Selection of a crystal from crystals of three elements by its transverse speed of sound

We screen 11 crystals of three elements for a transverse speed of sound of 2.217 km/s, allowing 0.070 km/s, with sequential PBE calculations in CP2K 2026.2. For every candidate, the mean atomic mass is already known and appears in the table below.

```
candidate                  mean atomic mass (u)
Si5Ge6Sn (C2)                                58
In2BAs3 (P3m1)                               78
CuPd3Sn2 (Immm)                             103
ZrTaGe2 (Pmmm)                              104
Hf2NiRu (Heusler)                           129
Ca3BiN (Pm-3m)                               69
SrHfO3 (cubic perovskite)                    63
RuBiO3 (R3c)                                 72
BaTiS3 (R3m)                                 56
NiPtAs4 (P2_1/c)                             92
SrSnO3 (cubic perovskite)                    51
```

The choice of candidates follows a trend seen in earlier results for crystals of three elements. In these, a higher mean atomic mass usually comes with a lower transverse speed of sound.

For RuBiO3, the first candidate, the calculation gives 2.400 km/s. Since the result is too high, the next candidate has a higher mean atomic mass. In2BAs3 (78 u) gives 2.171 km/s. With this result inside the tolerance, the search identifies this crystal and concludes after two runs.